This search looks for the share of Ba replaced by Sr giving BaAlGeH (P3m1) an entropy at 298 K of 26.32 J/(K·mol of atoms), with a tolerance of 0.10 J/(K·mol of atoms). Each run is a PBEsol calculation in VASP 6.6.1. Runs can only be done at 0, 33.3, 66.7 and 100 %. Nothing in between is available.

First run at 100 %: 25.55 J/(K·mol of atoms).

As the opening run used the end-most setting and the result was too low, the search can only go one way from here. 66.7 % gave 26.10 J/(K·mol of atoms).

The last step went the right way but not far enough, so the next run is at 0 %, further on. It gives 27.13 J/(K·mol of atoms).

The target lies between the results at 0 % and 66.7 %, so the next run is at 33.3 %, between the two. It gives 26.62 J/(K·mol of atoms).

Neither 33.3 % nor 66.7 % is close enough, although 26.32 J/(K·mol of atoms) lies between their results and no setting exists in between. The nearer of the two is 66.7 %, at 26.10 J/(K·mol of atoms). A linear estimate gives roughly 53 % for the target.